Finding the pressure that gives Ga2S3 (R-3m) a chosen volume per atom

Let's find the pressure at which the volume per atom of Ga2S3 (R-3m) hits 18.100 Å³, within 0.090 Å³. We use the unnamed code with r2SCAN+D3(BJ) for each run. The settings we can run are 0, 1.5, 3, 4.5 and 6 GPa, and those are the only ones available to us.

First we try 0 GPa. The result is 18.779 Å³.

The result is too high. It helps to recall that pressure lowers the volume per atom. Following that, we try 1.5 GPa, which gives 18.148 Å³. That falls within the tolerance, so we are done.